# Maximum zone-centre phonon frequency without LO shift of crystals of space group P3m1: search for a target value

Calculations with PBEsol in the unnamed plane-wave code determine the maximum zone-centre phonon frequency without LO shift of 9 crystals of space group P3m1, one at a time, until one comes to 333.8 cm⁻¹, within 20.0 cm⁻¹. Earlier calculations provide the bulk modulus of all candidates. They are listed here.

```
candidate   bulk modulus (GPa)
Zn2Cd2TeS3               58.20
Al6SbAs4P                69.96
HfNbSi                  134.98
RuWN2                   292.96
AlGaInN3                168.99
TaNbN                   269.80
Hg3Te2S                  45.26
Ta2NbSiC4               213.11
HfWMoC3                 330.29
```

Earlier data on crystals of space group P3m1 show that the maximum zone-centre phonon frequency without LO shift is mostly higher where the bulk modulus is higher. This holds for crystals of space group P3m1 and directs the search.

Ta2NbSiC4 comes first and gives a maximum zone-centre phonon frequency without LO shift of 729.5 cm⁻¹.

Since the value is above the target, Hg3Te2S is chosen for its lower bulk modulus of 45.26 GPa. Its result is 238.1 cm⁻¹.

A linear estimate from the last two results gives a bulk modulus of about 77.95 GPa. Of the remaining candidates, Al6SbAs4P (69.96 GPa) is closest. It yields 425.9 cm⁻¹.

A straight line through the last two results puts the target at a bulk modulus of about 57.85 GPa. Zn2Cd2TeS3 comes nearest among those left, at 58.20 GPa, and gives 320.6 cm⁻¹.

This crystal satisfies the target, and no further candidates are needed.